Which share of Ge replaced by Si gives Ge2N2O (Cmc2_1) a lattice parameter b of 5.6417 Å? A deviation of up to 0.0100 Å is accepted. The lattice parameter b is calculated with SevenNet-0+D3(BJ) in SevenNet. Runs are possible only at 0, 25, 50, 75 and 100 %.

We start at 100 % and get 5.5061 Å. The value from the first run is too low. That run used an extreme setting, so every remaining setting lies on one side. We try 50 % next and get 5.6413 Å. That is within the tolerance, so no further run is needed. Total: two runs.